Screening crystals of four elements by mean nearest-neighbour distance

Which of 10 crystals of four elements has a mean nearest-neighbour distance of 2.86 Å, within 0.03 Å? We calculate the mean nearest-neighbour distance for one candidate at a time, with PBE in GPAW. The mean atomic mass of every candidate is already known. The table lists it.

```
candidate     structure  mean atomic mass (u)
ZrTaVSi6             P2                  54.6
Sc2SnTe2S2        I-4m2                  75.4
SrCePdO4           I4mm                  56.9
Sr2Zr2Sb3Cl3       Amm2                  82.9
Sc2GeTe2Se2       I-4m2                  82.2
BaSrZr2Te6        P-6m2                 117.3
Ca2MgGe2Pb          I-4                  76.2
GaFe2Ag4Si         R-3m                  80.1
ScPb2BiO6         Fm-3m                  76.4
Ti2WMoSi8          C222                  50.0
```

Among crystals of four elements, a higher mean atomic mass mostly goes with a larger mean nearest-neighbour distance, as earlier results show. This guides our next pick.

1. We start with SrCePdO4. The result is 2.10 Å.
2. The value falls short. We choose BaSrZr2Te6, whose mean atomic mass of 117.3 u is higher. The calculation yields 3.10 Å.
3. We need a lower value, so we move to a lower mean atomic mass. Sr2Zr2Sb3Cl3 has 82.9 u and gives 2.84 Å.

This is within the tolerance of the target, and the search stops after three runs.